**Adjusting the volume per atom of CaHfAl2O6 (R32) by pressure**

The question for CaHfAl2O6 (R32) is at which pressure its volume per atom reaches 9.359 Å³, within 0.030 Å³. We answer it with PBEsol calculations in VASP. The calculations can only be run at the following settings: 0, 3, 6, 9 and 12 GPa.

Our first run is at 0 GPa. It gives 9.746 Å³. As pressure lowers the volume per atom, and the present value is too high, the search moves towards 3 GPa. With this setting we obtain 9.602 Å³. The linear estimate from the last two runs is about 8.1 GPa. The nearest available setting is 9 GPa, and there the value is 9.343 Å³. This is within the tolerance of the target, so the search ends here.